### Tuning the minimum direct gap of YAlO3 (R32) by strain along [0001] under uniaxial stress

Using HSE06@PBE in GPAW, we search for the strain along [0001] under uniaxial stress that gives YAlO3 (R32) a minimum direct gap of 6.05 eV, within 0.02 eV. The geometries were not relaxed in this step, but earlier with PBEsol. The settings available for the runs were -3, -2, -1 and 0 %, and no others.

The search begins at 0 %, with a result of 6.16 eV.

Our first run used the outermost setting there is, and the value it gave is too high. That leaves just one side to explore, so we move on to -2 %, which yields 5.95 eV.

The straight line through the last two points meets the target at roughly -1.0 %. At -1 %, the closest available setting, the result is 6.06 eV.

That is close enough to the target of 6.05 eV, and the search stops after three runs.